## Finding the biaxial strain in the (001) plane that gives SrSe (rock salt) a chosen volume per atom

At which biaxial strain in the (001) plane does the volume per atom of SrSe (rock salt) reach 30.647 Å³, to within 0.090 Å³? We answer this with PET-OMat-S calculations in UPET 0.3.1. The set of possible settings is limited to -3.6, -2.4, -1.2 and 0 %.

The search begins with a run at 0 %, which gives 31.324 Å³.

Our value is too high. It is known that stretching a crystal usually gives it more volume. Following that, we try −1.2 % and obtain 30.685 Å³.

The result lies within the tolerance, and the search is done after two runs.